Looking through crystals of three elements for a given maximum zone-centre phonon frequency without LO shift

I used PBEsol in Quantum ESPRESSO to find which of 13 crystals of three elements reaches a maximum zone-centre phonon frequency without LO shift of 273.80 cm⁻¹. The tolerance was 20.00 cm⁻¹, and each run covered one candidate. Here is the volume per atom of each candidate, taken from earlier calculations.

```json
[
  {"candidate": "Zn2SeS", "structure": "P-4m2", "volume per atom (Å³)": 20.7},
  {"candidate": "SrSiO3", "structure": "cubic perovskite", "volume per atom (Å³)": 9.8},
  {"candidate": "HfZnAu2", "structure": "Heusler", "volume per atom (Å³)": 17.1},
  {"candidate": "Li2AlAg", "structure": "F-43m", "volume per atom (Å³)": 15.1},
  {"candidate": "LaIr3Si2", "structure": "P6/mmm", "volume per atom (Å³)": 16.5},
  {"candidate": "Mg2SiSe4", "structure": "spinel", "volume per atom (Å³)": 22.0},
  {"candidate": "NbTl3Se4", "structure": "I-43m", "volume per atom (Å³)": 29.5},
  {"candidate": "Al2CdTe4", "structure": "I-4", "volume per atom (Å³)": 31.6},
  {"candidate": "Al2NiRh", "structure": "P4/mmm", "volume per atom (Å³)": 12.5},
  {"candidate": "Sc2GaN3", "structure": "I4/mmm", "volume per atom (Å³)": 10.7},
  {"candidate": "Zn2CdS3", "structure": "P3m1", "volume per atom (Å³)": 20.9},
  {"candidate": "SrTiN2", "structure": "P4/nmm", "volume per atom (Å³)": 14.2},
  {"candidate": "Cd3SnSe4", "structure": "P4/mmm", "volume per atom (Å³)": 23.2}
]
```

Earlier results for crystals of three elements show that those with a larger volume per atom mostly have a lower maximum zone-centre phonon frequency without LO shift. I used that to choose among the candidates.

1. I started with Cd3SnSe4, which gives 162.17 cm⁻¹.
2. The value is too low. Next came Zn2SeS, with a smaller volume per atom of 20.7 Å³. That gives 286.98 cm⁻¹.

That settles it, after two runs in total.